We want the biaxial strain in the (0001) plane at which ZnS (P6_3mc) has a band gap of 3.388 eV, give or take 0.009 eV, and find it with HSE06@PBE in GPAW. For the structures, we used geometries relaxed with PBEsol. The runs are restricted to -1.6, -0.8, 0, +0.8 and +1.6 %. No other settings can be used.

The first run, at -0.8 %, gives 3.454 eV. That is too high, and a single run does not show which way to go, so a second run is made at -1.6 %. It gives 3.458 eV.

Wrong direction, then: the next run is on the other side, at +0.8 %, and gives 3.384 eV. That is within the tolerance, and the search is complete.